Which of the crystals of space group C2/m that contain oxygen has the density I want?

Here the task is to find, among 10 crystals of space group C2/m that contain oxygen, a crystal whose density is 5.919 g/cm³, with a tolerance of 0.100 g/cm³. Each candidate is calculated separately with SevenNet-l3i5, running SevenNet.

Each candidate comes with a known mean atomic mass, given in this table.

| candidate | mean atomic mass (u) |
|---|---|
| Ca2TiTeO6 | 35.2 |
| GdInO3 | 64.0 |
| In2Si2O7 | 36.2 |
| Ca2ZrTeO6 | 39.5 |
| Sr2RuBiO6 | 58.1 |
| Sr2PtTeO6 | 59.4 |
| BaSrCuO3 | 56.1 |
| HfO2 | 70.2 |
| Ca2HfTeO6 | 48.2 |
| Pb2TeO5 | 77.7 |

Earlier results for crystals of space group C2/m that contain oxygen show that those with a higher mean atomic mass mostly have a higher density. I use this to guide my choice.

I start with In2Si2O7, whose density comes out at 4.837 g/cm³.

That is too low, so I turn to a crystal with a higher mean atomic mass: Ca2HfTeO6, at 48.2 u. It gives 5.862 g/cm³.

That meets the target 5.919 g/cm³ within the tolerance, so the search ends with this crystal.